**Finding the biaxial strain in the (001) plane that gives NiSi3P4 (I-42m) the wanted density**

At which biaxial strain in the (001) plane does the density of NiSi3P4 (I-42m) reach 3.242 g/cm³, within 0.005 g/cm³? We answer this with LDA calculations in Quantum ESPRESSO. Only -1, 0, +1 and +2 % are available as settings for the runs.

We start at 0 % and get 3.273 g/cm³.
The current value is too high. Physics tells us that stretching a crystal usually lowers its density. On that basis we pick +1 % next and get 3.239 g/cm³.
That is close enough to the target of 3.242 g/cm³, and the search ends.